Here it is shown how the biaxial strain in the (010) plane can be found at which the mean nearest-neighbour distance of NbW2MoS8 (Pmm2) equals 2.410 Å to within 0.001 Å. Each run is a calculation with GFN1-xTB in tblite 0.8.0. The choice of settings is limited, since a run can be set up only at -1, 0, +1 and +2 %.

First, the calculation is run at 0 %, giving 2.412 Å.

The result obtained so far is too high. This can be corrected by using the fact that stretching a crystal usually moves its atoms apart. On that basis -1 % is chosen, giving 2.407 Å. No available setting gives a result within the tolerance. The target, 2.410 Å, falls between the results of -1 % and 0 %, which are adjacent settings. Of these, 0 % comes closest, with 2.412 Å. If a straight line is drawn between the two results, it meets the target at roughly -0.4 %.